The aim here is to find the pressure at which the lattice parameter a of Ca2GeSnF8 (P4mm) reaches 4.093 Å, within 0.003 Å. Calculations with r2SCAN+rVV10 in VASP provide the answer. Runs are available at 0, 1, 2, 3 and 4 GPa and at no other settings.

Starting at 0 GPa, the calculation returns 4.123 Å. So far the result is too high. Physics offers a guide here: pressure usually shortens the lattice parameters. Following that hint, the next run uses 1 GPa and yields 4.106 Å. A straight line through the last two runs reaches the target at about 1.8 GPa. The nearest available setting is 2 GPa, which gives 4.094 Å. This result is close enough to the target of 4.093 Å, and the search stops.